At which biaxial strain in the (0001) plane does the in-plane stress of Li2Mn3CoO8 (R3m) come to -1.60 GPa, within 0.30 GPa? We answer this with PBEsol calculations in VASP. The available settings are -1, -0.5, +0.5 and +1 %. No others can be used.

The search begins at -1 %. This gives -3.31 GPa. The value so far is too low. We know that more stretching needs more tensile stress. The next setting is therefore +0.5 %. It gives 1.60 GPa. From the last two runs, a straight line gives about -0.48 %. We take -0.5 %, the nearest setting. It returns -1.64 GPa. The target of -1.60 GPa is met within the tolerance. The search stops here.